**Which of the crystals of space group C2/m has the desired minimum direct gap?**

Which of 10 crystals of space group C2/m has a minimum direct gap of 0.58 eV, within 0.10 eV? To find out, the minimum direct gap is calculated for one candidate at a time with PBE in VASP 6.6.1. Each candidate's formation energy is available from earlier calculations, and the table that follows sets these values side by side.

\begin{tabular}{lr}
\hline
candidate & formation energy (eV/atom) \\
\hline
NaAu7O4 & -0.168 \\
Mg3SnO4 & -2.101 \\
Li5TaSe5 & -1.004 \\
HfSiSn2O8 & -2.275 \\
LiAu7O4 & -0.198 \\
MgZrO3 & -2.967 \\
LiNbO3 & -2.577 \\
NbCuO3 & -1.966 \\
TiSiSn2O8 & -2.150 \\
ZrSiSn2O8 & -2.242 \\
\hline
\end{tabular}

The choice of candidates is guided by what earlier results show for crystals of space group C2/m, namely that those with a higher formation energy mostly have a smaller minimum direct gap.

For the first candidate, Mg3SnO4, the minimum direct gap is found to be 1.56 eV.

Since the value lies above the target, we turn to a crystal with a higher formation energy, namely Li5TaSe5 with −1.004 eV/atom, and obtain 0.57 eV.

This is within the tolerance around the target of 0.58 eV, so the crystal sought has been found.